## Isotopically pure lattice thermal conductivity at 300 K of GeO2 (rutile) as a function of biaxial strain in the (100) plane

For GeO2 (rutile), the biaxial strain in the (100) plane is sought at which the isotopically pure lattice thermal conductivity at 300 K equals 40 W/(m K) to within 1 W/(m K). The runs are done with PBEsol in VASP. Runs are available only at -0.75, 0, +0.75 and +1.5 %.

The first run, at 0 %, gives 43 W/(m K). The value is above the target. To find the direction, a second run is made at +0.75 %, giving 40 W/(m K). This meets the target of 40 W/(m K) within the tolerance, and the search stops after two runs.